It was to be found which of 16 single layers reaches an ionisation energy of 6.259 eV, within 0.100 eV. For this, the candidates were calculated one at a time with HSE06@PBE, using GPAW. Structural relaxation had been carried out beforehand with r2SCAN. The band gap of each candidate is known from earlier calculations and is listed below.

| candidate | band gap (eV) |
|---|---|
| PbSe | 1.8 |
| W2MoTe4Se2 | 1.6 |
| GaIn5Te6 | 2.0 |
| HfTe2I2 | 1.8 |
| Pt3Se2S4 | 2.3 |
| ZrMo2O8 | 5.1 |
| SbAsO4 | 5.1 |
| Al6Se5S | 2.7 |
| Al3Se2S | 2.7 |
| GeBiSbS4 | 1.1 |
| WTe2 | 1.4 |
| ZrCl2 | 1.2 |
| GeBiSbSe4 | 1.0 |
| GeBiSbTe4 | 1.2 |
| ZrI2 | 0.8 |
| MgGeBr6 | 2.7 |

The candidates were chosen with the help of earlier results for single layers, in which a larger band gap mostly goes together with a higher ionisation energy.

The first candidate taken was GeBiSbSe4, and its ionisation energy came out as 5.666 eV.

Too low a result was obtained, and the next candidate, W2MoTe4Se2, was picked for its larger band gap of 1.6 eV. Its result is 4.936 eV.

The rule of thumb did not hold for W2MoTe4Se2: its result lies further from the target. So more than the band gap counts, and further candidates were calculated. To bring the result up, Al6Se5S was taken next, as its band gap of 2.7 eV is larger. It gave 6.308 eV.

This lies within the tolerance, and the search was stopped after three runs, with this crystal as the result.